Among 8 films that contain silicon, we want one whose ionisation energy comes to 9.937 eV, within 0.100 eV. The calculations use PBE0@PBE in GPAW, one candidate at a time. The crystal structures themselves come from an earlier relaxation with PBE, a separate method. Each candidate's band gap is known from earlier calculations, as shown in this table:

```
candidate       crystal structure                   film  band gap (eV)
NbSi2BiO8(100)              I-4m2                  6.9 Å           4.46
SiGeO4(001)                  P2_1                 14.3 Å           5.27
SiSnC2(11-20)                P3m1                  6.7 Å           2.14
MgSiN2(100)                Pna2_1                  5.3 Å           4.23
SiGe6(001)                   C2/m        9.2 Å, H-capped           2.01
SiGe5(100)                   Imm2        8.1 Å, H-capped           2.37
SiGeN2O(100)                 P2_1                  9.7 Å           5.00
Si2SO3(0001)                    –  7 Å, S at the surface           4.85
```

Earlier results tell us something useful about films that contain silicon: when the band gap is larger, the ionisation energy is mostly higher as well. This guides which candidate we pick. First we calculate SiGeN2O(100) and get an ionisation energy of 8.111 eV. That is too low, so next we try a crystal with a larger band gap: SiGeO4(001), whose band gap is 5.27 eV. It gives 9.921 eV. This crystal meets the target of 9.937 eV, so no more candidates need to be checked. In total the search took two runs.